### Pt2MoSi3 (Pmc2_1): density against biaxial strain in the (001) plane

For Pt2MoSi3 (Pmc2_1), the density depends on the biaxial strain in the (001) plane. This search finds the biaxial strain in the (001) plane that gives a density of 10.944 g/cm³, within 0.030 g/cm³. The calculations are done with PET-OMAD-S in UPET 0.3.1. The available settings are limited to -1, 0, +1 and +2 %.

The first run is at 0 %. It gives 10.864 g/cm³. The value so far is too low. Since stretching a crystal usually lowers its density, the next setting is taken from the side this points to. That setting is -1 %. It gives 10.995 g/cm³. Between -1 % and 0 % there is no further setting to try. The target of 10.944 g/cm³ falls between their two results, but both miss the tolerance. The best available setting is -1 %, which gives 10.995 g/cm³. A linear estimate puts the target at roughly -0.6 %.